The target was a formation energy of −0.338 eV/atom, within 0.050 eV/atom, among 11 crystals of space group P2_1/m. Calculations used rev-vdW-DF2 in VASP, one candidate at a time. Known values of the mean atomic mass for the candidates were as follows.

```
candidate,mean atomic mass (u)
Sn2TeSe,111.0
GeSnSe2,87.3
TiPtSe4,93.1
GeSnTe2,111.6
Sn3SO6,48.4
BaCSNCl,46.2
SrSnO2,59.6
ZrPtSe4,100.4
W2Se3S,106.1
GeSnS2,63.9
TiMoTeSe3,84.7
```

The search drew on earlier results for crystals of space group P2_1/m, in which a higher mean atomic mass mostly coincided with a higher formation energy.

First, BaCSNCl was calculated. Its formation energy came out as −1.255 eV/atom. The result lay below the target. The next candidate, TiMoTeSe3, had a higher mean atomic mass (84.7 u) and gave −0.799 eV/atom. Since the value fell short of the target, W2Se3S was chosen for its higher mean atomic mass of 106.1 u. Its result was −0.652 eV/atom. Too low. A higher mean atomic mass was sought, and GeSnTe2, at 111.6 u, gave −0.184 eV/atom. From the last two points, a straight line gave about 109.8 u for the mean atomic mass at the target. Sn2TeSe, with 111.0 u, was nearest among those left and gave −0.371 eV/atom. It matched −0.338 eV/atom within the tolerance, which identified it as the crystal looked for. The search took five runs.